The band gap of WMoS4 (P-6m2) depends on the biaxial strain in the (0001) plane. The aim is a value of 0.696 eV, within 0.040 eV. The runs use r2SCAN in GPAW. The crystal structures had been relaxed with PBE+D3(BJ) before these calculations. Calculations are available only at -2, -1, 0, +1 and +2 %.

At 0 %, the first run gives 0.903 eV.

The value so far is above the target. The direction of change is not yet known. A second run at -2 % gives 0.960 eV.

The direction was wrong. The next setting is +1 %, on the opposite side. It yields 0.807 eV.

The straight line through the last two points gives +3.2 %. The nearest possible setting is +2 %. There the value is 0.614 eV.

The search ends without a match. The results for the adjacent settings +1 % and +2 % bracket the target of 0.696 eV. Both miss the tolerance. The nearer result is 0.614 eV, from +2 %. A straight line between them crosses the target at about +1.6 %.